Finding the share of Sr replaced by Ca that gives Sr2HfSnO6 (I4/m) a wanted lattice parameter c

Question: at what share of Sr replaced by Ca is the lattice parameter c of Sr2HfSnO6 (I4/m) equal to 8.196 Å, within 0.006 Å? Method: PBEsol calculations with VASP. Keep in mind that runs can be done at 0, 25, 50, 75 and 100 % and nowhere in between.

At 0 %, the first result is 8.220 Å.
The first result, taken at an end of the range, was too high. That leaves settings on one side only, so we go on with 50 %, which yields 8.173 Å.
Draw a straight line through the last two results: it hits the target near 26 %. The nearest setting we can use is 25 %, and it gives 8.200 Å.
This meets the target within the tolerance, and the search ends.